The task is to find the share of Rh replaced by Al for which the Poisson's ratio of ScRh3 (Cu3Au type) equals 0.23, allowing 0.01. Runs are done with PBEsol in VASP 6.6.1. Only 0, 33.3, 83.3 and 100 % can be run, and nothing else is available.

At 0 % the result is 0.31.

An end setting was used first and its value is too high. Only one side is left to search, and 83.3 % comes next, with 0.23. This is close enough to 0.23, so the search ends here, after two runs.